### Matching a target volume per atom in In2BiSb (P4mm) by varying the biaxial strain in the (001) plane

For In2BiSb (P4mm), the aim is a volume per atom of 28.611 Å³ within 0.020 Å³. The biaxial strain in the (001) plane is varied, and each setting is calculated with PBE+D3(BJ) in the unnamed code. The calculations are restricted to the following settings: 0, +0.75, +1.5 and +2.25 %.

Starting at 0 %, we obtain 28.461 Å³. Because stretching a crystal usually gives it more volume, a result that is too low tells us which side of the range to try next. We therefore choose +1.5 % and obtain 28.669 Å³. A straight line through the last two runs reaches the target at about +1.08 %. The nearest available setting is +0.75 %, which gives 28.557 Å³. Since the settings +0.75 % and +1.5 % are neighbours and their results bracket the target of 28.611 Å³ without either falling within the tolerance, no available setting satisfies the requirement. The closest is +0.75 %, which gives 28.557 Å³. A straight-line estimate puts the target at about +1.11 %.